Our target is an ionisation energy of 5.325 eV, within 0.050 eV, among 10 films that contain antimony. Candidates are calculated one at a time with r2SCAN+D3(BJ) in the unnamed plane-wave code.

The following table collects the mean nearest-neighbour distance for each candidate, as obtained in earlier calculations.

```
candidate          crystal structure                    film  mean nearest-neighbour distance (Å)
In6SbAs2P3(10-10)               P31m                   6.5 Å                               2.5654
Ga3Sb2P(010)                    Imm2                  18.7 Å                               2.4507
Li9Bi2Sb(001)                   Immm                   7.0 Å                               2.7186
Al2SbP(11-20)                    R3m                   6.2 Å                               2.4162
GaHgSbTe(11-20)                  R3m                   4.4 Å                               2.6372
LiSbO3(11-20)                    R-3                  10.4 Å                               1.9547
LaSbO4(010)                     Pbcn                  12.9 Å                               2.0240
Hf2InPt2Sb(110)                I-42d                   4.5 Å                               2.6244
SrCaSbI(110)                  P4/mmm                   9.9 Å                               3.1831
Si6Sb2N4O3(010)                    –  8 Å, Sb at the surface                               1.7486
```

We are guided by earlier results for films that contain antimony, in which a larger mean nearest-neighbour distance mostly came with a lower ionisation energy.

Calculating Li9Bi2Sb(001) first, we find an ionisation energy of 4.199 eV.

Being below the target, this calls for a candidate with a smaller mean nearest-neighbour distance. Ga3Sb2P(010), at 2.4507 Å, gives 4.706 eV.

Drawing a straight line through the last two points, we expect the target at a mean nearest-neighbour distance of roughly 2.1236 Å. LaSbO4(010), at 2.0240 Å, is the nearest of those remaining and gives 5.456 eV.

The value lies above the target, so we move to Al2SbP(11-20), whose larger mean nearest-neighbour distance of 2.4162 Å should help. It gives 5.306 eV.

The result falls within the tolerance, so this is the crystal the search was after.